At which biaxial strain in the (0001) plane does the mean nearest-neighbour distance of Pt6Si2Ge (P-62m) reach 2.4558 Å, within 0.0010 Å? PET-OMat-S calculations in UPET 0.3.1 answer this. Only -2, -1, 0, +1 and +2 % are available as settings for the runs.

A first run at 0 % returns 2.4497 Å. The current result is too low. We use the fact that stretching a crystal usually moves its atoms apart and choose +2 % as the next setting. This run gives 2.4561 Å.

That is close enough to the target 2.4558 Å, and the search ends. It takes two runs in total. Interpolation between the runs puts exactly 2.4558 Å at about +1.91 %.